# Finding the pressure at which Si2GeO6 (C222) reaches a target change in volume per atom

At which pressure does the change in volume per atom of Si2GeO6 (C222) reach -8.9 %, within 0.3 %? I answer this with MACE-MPA-0 calculations in MACE. Runs are available at 3, 6, 9 and 12 GPa and at no other settings.

The first run, at 3 GPa, gives -2.4 %. My first run used the setting at one end of the range, and its result came out too high. That leaves only settings on one side, so I ran 6 GPa next, which gives -4.7 %.

Fitting a straight line to the last two runs, I expect the target near 11.5 GPa. The run at 12 GPa, the nearest option, gives -8.9 %. That is within the tolerance, so the search ends here.

Below are the runs described above, listed from first to last.

```
pressure (GPa)  change in volume (%)
3                               -2.4
6                               -4.7
12                              -8.9
```